My target is a volume per atom of 11.634 Å³ for Ti4Mo4C5 (Cm), with a tolerance of 0.020 Å³. I vary the biaxial strain in the (010) plane and calculate each setting with PET-OMAD-S in UPET. I have set up calculations at -1, 0, +1 and +2 % only. Settings between these values are not possible.

I started at 0 %, which gives 11.789 Å³.

The value so far was too high. Since stretching a crystal usually gives it more volume, I moved to -1 %, on the side this points to, and obtained 11.631 Å³.

Since this is within the tolerance, no further runs were needed.